## A search of crystals that contain tin for a given minimum direct gap

Which of the 9 crystals that contain tin has a minimum direct gap of 2.41 eV? A result within 0.08 eV is accepted, and the minimum direct gap is obtained for each candidate separately from MS2 calculations in VASP 6.6.1. All structures used here had been relaxed beforehand, with r2SCAN. Below, each candidate is listed together with its known mean atomic mass.

```
candidate	structure	mean atomic mass (u)
SiGeSn2O8	I-4	38.84
BaSn2PbO6	P4/mmm	67.79
Si7Sn	R3m	39.41
RbSn2Sb3O12	R-3	48.90
NaLaHfSnO6	I-4	55.51
SiSn	wurtzite	73.40
Lu2SnTe	I-42d	149.06
AlAgSnTe4	I-4	109.14
Sc2SnTe	I-42d	84.06
```

Earlier results for crystals that contain tin show that those with a higher mean atomic mass mostly have a smaller minimum direct gap. This is used to guide the choice of the next candidate.

1. The first candidate is NaLaHfSnO6, and its minimum direct gap is found to be 4.46 eV.
2. A value above the target calls for a crystal with a higher mean atomic mass. The choice falls on AlAgSnTe4 (109.14 u), which yields 1.11 eV.
3. A straight line through the last two results puts the target at a mean atomic mass of about 88.33 u. Of the remaining candidates, Sc2SnTe comes nearest (84.06 u), and it gives 0.44 eV.
4. For Sc2SnTe, the value departs from the target instead of approaching it, which shows that the mean atomic mass is not the only factor. The search goes on. A value below the target calls for a crystal with a lower mean atomic mass. The choice falls on BaSn2PbO6 (67.79 u), which yields 2.40 eV.

This result is within the tolerance of the target, so the search among the crystals is complete.